### Strain along [001] under uniaxial stress needed for a chosen uniaxial stress in AlInP2 (P-4m2)

Question: at which strain along [001] under uniaxial stress does the uniaxial stress of AlInP2 (P-4m2) come to -0.25 GPa, within 0.05 GPa? I answer it with GFN1-xTB calculations in tblite 0.8.0. My choice is limited to -1, -0.5, +0.5 and +1 %.

I begin with +0.5 % and get 0.25 GPa. So far the result is too high. I know that more stretching needs more tensile stress. That points to -0.5 %, and there I got -0.24 GPa. That is within the tolerance, so I stop here.